# Search for a given change in volume per atom among point defects in crystals that contain selenium

Among 8 point defects in crystals that contain selenium, one with a change in volume per atom of 0.7 %, within 0.1 %, was sought. Candidates were calculated one after another with r2SCAN, using the unnamed code.

Below, each candidate is listed with its distance to the site's neighbours, taken from earlier calculations.

| candidate | crystal structure | defect | mean distance to neighbours (Å) |
|---|---|---|---|
| ZnCd5SeS5 | P3m1 | Cu-doped, cell of 48 atoms | 2.3304 |
| CdHgTeSe | R3m | Cl-doped, cell of 28 atoms | 2.9732 |
| Ge2Se3S | C2 | 4.17% As | 2.4381 |
| Ga4GeSb2Se | I-42m | Sn-doped, cell of 40 atoms | 2.5879 |
| BeSe | zinc blende | Ag-doped, cell of 54 atoms | 2.5019 |
| InCdAgSe3 | Cm | Al-doped, cell of 36 atoms | 2.4306 |
| Cu3BiSe4 | I-42m | W-doped, cell of 32 atoms | 2.3743 |
| CdSe | wurtzite | Mo-doped, cell of 36 atoms | 2.4895 |

Earlier results for point defects in crystals that contain selenium showed that those with a larger distance to the site's neighbours mostly had a larger change in volume per atom, and this guided the choice of candidates.

First, Mo-doped CdSe was taken, giving a change in volume per atom of -0.5 %.

Since the value fell short of the target, the next candidate was Sn-doped Ga4GeSb2Se, with a larger distance to the site's neighbours of 2.5879 Å. Its result was 0.0 %.

A candidate with a larger distance to the site's neighbours was needed because the result was too low. Cl-doped CdHgTeSe, with 2.9732 Å, gave 2.0 %.

The search stopped at this point. Its guiding rule, applied to the results obtained so far, pointed to a distance to the site's neighbours between 2.5879 Å and 2.9732 Å. No untried candidate had a distance to the site's neighbours in that interval. The nearest value found was 0.0 %, for Sn-doped Ga4GeSb2Se.